## Which strain along [0001] under uniaxial stress brings the band gap of AlGa4InN6 (P3m1) to a set value?

Which strain along [0001] under uniaxial stress gives AlGa4InN6 (P3m1) a band gap of 1.026 eV, to within 0.010 eV? Runs with PBEsol in GPAW settle the question. For this task, you pick your runs from -3, -2, -1 and 0 % and from nothing else.

Run one uses -1 % and returns 1.122 eV. The value is above the target. A single run gives no direction, so you try -2 % next and get 1.205 eV. A linear estimate from the last two runs points to about +0.2 %. You take the closest setting, 0 %, and get 1.031 eV. The value is within the tolerance, and the search ends after three runs.

Here are all the runs so far, listed in the order in which they were done.

\begin{tabular}{lr}
\hline
strain (\%) & band gap (eV) \\
\hline
-1 & 1.122 \\
-2 & 1.205 \\
0 & 1.031 \\
\hline
\end{tabular}